**Matching a desired maximum zone-centre phonon frequency without LO shift within a set of crystals that contain hafnium**

Which of 14 crystals that contain hafnium has a maximum zone-centre phonon frequency without LO shift of 248.9 cm⁻¹, within 20.0 cm⁻¹? We answer this by calculating candidates one by one with r2SCAN+rVV10 in the unnamed code.

Earlier calculations give the mean nearest-neighbour distance for every candidate, as listed in the following table.

```
candidate	structure	mean nearest-neighbour distance (Å)
HfAl2PbO6	P4/mmm	1.977
Hf3Te5Se	R3	2.785
HfSnS4	P2/m	2.546
Hf3NbS8	P-3m1	2.508
Sr2HfGeO6	Fm-3m	2.084
HfSe2	P6_3/mmc	2.688
HfGe2SnO6	P4/mmm	2.171
HfPdSi	Pnma	2.556
Lu2Hf2O7	Fd-3m	2.106
Zr2Hf3Se10	P-3m1	2.678
La2HfPbO6	R-3	2.179
HfTiPb2O6	Pmm2	2.037
HfO2	CdI2 type	2.096
CaHfAl2O6	P4/mmm	1.958
```

Earlier results help here. Among crystals that contain hafnium, those whose mean nearest-neighbour distance is larger mostly have a maximum zone-centre phonon frequency without LO shift that is lower, and this guides the choice.

A first calculation for CaHfAl2O6 yields a maximum zone-centre phonon frequency without LO shift of 858.3 cm⁻¹.

The result is too high. Following the rule of thumb, we pick Zr2Hf3Se10, which has a larger mean nearest-neighbour distance of 2.678 Å, and obtain 268.0 cm⁻¹.

This is the crystal that was sought, so the search ends here.